## Status of the search among crystals of space group Cm for a wanted effective electron mass

I have 9 crystals of space group Cm to choose from, and I want one with an effective electron mass of 0.40 mₑ within 0.01 mₑ. I compute the effective electron mass for one candidate at a time, with PBE in Quantum ESPRESSO. I start from earlier calculations, which give the minimum direct gap for every candidate:

```
candidate     minimum direct gap (eV)
Sc2AlGaO6                         3.7
Sc2AlIn2BN6                       1.4
AlGaO3                            3.1
MgZn3Se4                          1.4
Sc3AlO6                           3.8
Zn2GaIn3O8                        0.8
Ga3InN4                           0.9
Si10GeSn                          0.9
Sc2AlGaIn2N6                      1.7
```

To choose the next candidate, I relied on earlier results for crystals of space group Cm: in these, a larger minimum direct gap mostly comes with a larger effective electron mass.

1. Starting with MgZn3Se4, I get 0.11 mₑ for the effective electron mass.
2. Since the result is too low, I moved to Sc2AlGaIn2N6, whose minimum direct gap is larger at 1.7 eV. The result is 0.24 mₑ.
3. The value is too low. So the next pick is AlGaO3, whose minimum direct gap is larger, at 3.1 eV. It gives 0.31 mₑ.
4. The value is below the target. I therefore chose Sc2AlGaO6, with its larger minimum direct gap of 3.7 eV, and got 0.46 mₑ.

The search ends here without a match. Going by my results and the rule that guided the search, the wanted crystal should have a minimum direct gap from 3.1 eV to 3.7 eV. None of the untried candidates lies in that interval. The nearest I came was 0.46 mₑ, for Sc2AlGaO6.